The aim is to identify which of 9 crystals of two elements has an elastic constant C12 of 166.4 GPa, within 4.0 GPa. The elastic constant C12 is calculated for one candidate at a time, using MACE-MPA-0+D3(BJ) in MACE 0.3.16.

For all candidates, the volume per atom has already been calculated. The values are collected below.

| candidate | structure | volume per atom (Å³) |
|---|---|---|
| KF | rock salt | 19.144 |
| AlN | zinc blende | 10.501 |
| MgS | rock salt | 16.993 |
| InSe | P-6m2 | 30.191 |
| InP | zinc blende | 25.965 |
| ZnSe | zinc blende | 22.828 |
| SiO2 | R32 | 16.097 |
| HfO2 | fluorite | 10.718 |
| GeC | zinc blende | 12.120 |

For crystals of two elements, previous results indicate that the elastic constant C12 is mostly lower where the volume per atom is larger. The next candidate is chosen on this basis.

The search begins with InP. Its elastic constant C12 is calculated to be 60.8 GPa. As the result is too low, a candidate with a smaller volume per atom is taken next. For GeC (12.120 Å³), the calculation gives 129.3 GPa. Being below the target, this result points to a crystal with a smaller volume per atom. AlN, whose volume per atom is 10.501 Å³, gives 165.5 GPa. This crystal meets the criterion, and no further candidates need to be examined.